Among 17 crystals of space group P4/mmm, which one has a shear modulus of 83.47 GPa, to within 6.00 GPa? Candidates are calculated one after the other with PBEsol in VASP.

The table below lists the previously calculated mean nearest-neighbour distance for each of the candidates.

| candidate | mean nearest-neighbour distance (Å) |
|---|---|
| Ru2SiGe | 2.546 |
| Tl3I2Br | 3.500 |
| Ba2SeS | 3.223 |
| SrZrAl2O6 | 1.978 |
| Rb2NaAuO | 2.726 |
| NbVMo2 | 2.703 |
| Sc5InN6 | 2.224 |
| ZrHfN2 | 2.259 |
| NaSbTe2 | 3.052 |
| TaAlPb2O6 | 2.083 |
| Sr2CaBiN | 2.723 |
| Al4CuPt | 2.523 |
| AlIr2W | 2.626 |
| TiAl6W | 2.682 |
| NaLaHf2O6 | 2.188 |
| Al3Rh2Ru | 2.558 |
| TaNbSi4 | 2.667 |

The selection of candidates is guided by earlier results for crystals of space group P4/mmm, in which a larger mean nearest-neighbour distance mostly goes with a lower shear modulus.

The first calculation is carried out for Ru2SiGe and yields a shear modulus of 102.14 GPa. This is too high, so a crystal with a larger mean nearest-neighbour distance is chosen next: TiAl6W, with a mean nearest-neighbour distance of 2.682 Å. It gives 97.45 GPa. A straight line through the last two results places the target at a mean nearest-neighbour distance of about 3.087 Å. Of the remaining candidates, NaSbTe2 comes closest, at 3.052 Å, and gives 16.25 GPa. The straight line through the two latest results reaches the target at a mean nearest-neighbour distance near 2.746 Å. Rb2NaAuO, whose mean nearest-neighbour distance of 2.726 Å is the closest among those left, gives 12.68 GPa. The outcome for Rb2NaAuO runs against the rule of thumb, as it moves away from the target. The mean nearest-neighbour distance is therefore not a complete guide, and further candidates are considered. Being below the target, this result points to a crystal with a smaller mean nearest-neighbour distance. NbVMo2, whose mean nearest-neighbour distance is 2.703 Å, gives 84.42 GPa. This crystal meets the criterion, and no further candidates need to be examined.